For Mg2Si (antifluorite), the question is which shear strain between [001] and [110] gives a band gap of 0.742 eV, to within 0.020 eV. It is answered with LAK calculations in VASP. Runs can be performed only at 0, +1.5, +3 and +4.5 %.

At 0 %, the first result is 0.840 eV.

The first run used a setting at one end of the available range, and its value was too high. Only settings on one side therefore remain, and the next is +1.5 %, which gives 0.738 eV.

That meets the target of 0.742 eV within the tolerance, and the search stops after two runs.